Selecting from crystals of space group P-6m2 by density

Among 13 crystals of space group P-6m2, one with a density of 2.647 g/cm³, within 0.200 g/cm³, is sought. The density is obtained with rVV10 in the unnamed code, one candidate per run. Known values of mean atomic mass for all candidates are listed here.

```
candidate  mean atomic mass (u)
AlN                          20
WMo3Te8                     124
YAl2B3N6                     22
MoAsBr                       84
GePbSe2                     109
CrMoS4                       46
InS                          73
InTe                        121
NbFeS4                       46
InSe                         97
WMoSe2S2                     84
ScB3N4                       17
TiWTe2S2                     92
```

Earlier results for crystals of space group P-6m2 show that those with a higher mean atomic mass mostly have a higher density. This guides the choice of the next candidate.

InTe is calculated first and gives 5.427 g/cm³.

Above target. Next is InS, chosen for its lower mean atomic mass (73 u), with the result 4.477 g/cm³.

The result is too high, so the next candidate has a lower mean atomic mass: YAl2B3N6, at 22 u. It gives 2.942 g/cm³.

Since the value is above the target, a crystal with a lower mean atomic mass is chosen next. This is ScB3N4 (17 u), which gives 2.427 g/cm³.

Below target. Next is AlN, chosen for its higher mean atomic mass (20 u), with the result 2.645 g/cm³.

The value falls inside the tolerance. This is the crystal the search was for.